For Ni3PdSi4 (Pm), the strain along [100] under uniaxial stress is varied until the uniaxial stress is within 0.1 GPa of -1.0 GPa. The runs use PET-OMat-S in UPET 0.3.1. Only the following settings can be computed: -1, -0.5, +0.5 and +1 %.

The search begins at -0.5 %, which gives -0.5 GPa. The next run uses -1 % and gives -1.0 GPa. It was chosen because the value so far is too high and more stretching needs more tensile stress. This is within the tolerance, and the search ends here.